## SiO2 (P6_222): adjusting strain along [0001] under uniaxial stress to reach a chosen minimum direct gap

This search fixes the strain along [0001] under uniaxial stress for which SiO2 (P6_222) reaches a minimum direct gap of 9.72 eV, give or take 0.01 eV. Calculations: GLLB-SC, GPAW 26.7.0. The structures come from an earlier relaxation with PBE, a different method from the one used here. We can run the calculations only at -0.5, 0, +0.5 and +1 %.

We begin with 0 %, which yields 9.75 eV. Above target, direction unknown. Second run at -0.5 %: 9.78 eV. A straight line through the last two runs reaches the target at about +0.50 %. The nearest available setting is +0.5 %, and it gives 9.72 eV. This is within the tolerance, so the search stops here.